**Candidates among crystals of three elements for a required minimum direct gap**

To find which of 12 crystals of three elements has a minimum direct gap of 1.77 eV within 0.20 eV, calculations with mBJ in VASP were carried out candidate by candidate. Before the present calculations, all structures had been relaxed using HSE06. For all candidates, the mean atomic mass is known in advance, as listed below.

```
candidate  structure  mean atomic mass (u)
LuNbO4        I4_1/a                  55.3
CdPb4Te5        C2/m                 157.9
K2MoO4        spinel                  34.0
AlAgSe2         R-3m                  73.2
CuScO2          R-3m                  35.1
Mg5CdO6        P-6m2                  27.5
MgCN2           R-3m                  16.1
Au2MoO4       spinel                  79.1
Mg5HgO6        P-6m2                  34.8
TaCd2N3         C2/m                  74.6
CaPb2O5         C2/c                  66.8
MgWN2       P6_3/mmc                  59.0
```

For crystals of three elements, earlier results indicate that the minimum direct gap is mostly smaller where the mean atomic mass is higher. This was taken into account when the candidates were chosen.

For CdPb4Te5, the first candidate, the calculation gave 1.41 eV.

A crystal with a lower mean atomic mass was needed after this low value, and Au2MoO4, at 79.1 u, was calculated, giving 1.70 eV.

Since the result corresponds to the target of 1.77 eV, this crystal was taken as the one sought.